Formation energy across crystals of space group R-3m: finding a suitable candidate

The task is to find which of 12 crystals of space group R-3m has a formation energy of -0.9405 eV/atom, within 0.1000 eV/atom. The formation energy is computed with r2SCAN in GPAW 26.7.0, one candidate at a time.

The candidates and their known mean atomic mass are listed below.

| candidate | mean atomic mass (u) |
|---|---|
| K4HgP2 | 59.8 |
| HfNbGe2 | 104.2 |
| SrSn2As2 | 95.0 |
| Bi2S3 | 102.8 |
| AuBiSe2 | 141.0 |
| PdRu | 103.7 |
| NbMo3 | 95.2 |
| CoCuO2 | 38.6 |
| MgZnO2 | 30.4 |
| Li4CdP2 | 28.9 |
| In4Br7 | 92.6 |
| Ba2ZnB2O6 | 41.6 |

We rely on a trend seen earlier for crystals of space group R-3m: where the mean atomic mass is higher, the formation energy is mostly higher as well. This helps decide which candidate comes next.

1. The first candidate is HfNbGe2, and its formation energy comes out at -0.4257 eV/atom.
2. Since the value is too high, the next choice is In4Br7, whose mean atomic mass of 92.6 u is lower. It yields -1.0093 eV/atom.

That result is within the tolerance, so this crystal is the one sought.